### Screening crystals of space group I4_1/amd that contain oxygen for a given minimum direct gap

Which of 8 crystals of space group I4_1/amd that contain oxygen has a minimum direct gap of 7.89 eV, within 0.10 eV? To answer this, the minimum direct gap is computed with r2SCAN+rVV10, using VASP 6.6.1, for one candidate at a time. Before these calculations, the structures had been relaxed with r2SCAN. The table lists each candidate together with its mean atomic mass, which is already known.

```
candidate  mean atomic mass (u)
BaAg2O2                      77
LiGaO2                       27
CaAg2O2                      58
SrAg2O2                      67
CsReO4                       64
LiInO2                       38
SiO2                         20
LiLuO2                       53
```

For crystals of space group I4_1/amd that contain oxygen, earlier results show a general trend: where the mean atomic mass is higher, the minimum direct gap is mostly smaller. This trend guides the choice.

The search begins with LiLuO2, and the calculation gives 4.66 eV. Since the result is below the target, a crystal with a lower mean atomic mass is chosen next. This is SiO2, whose mean atomic mass is 20 u, and its result is 7.91 eV. This crystal meets the target of 7.89 eV within the tolerance, and the search ends after two runs.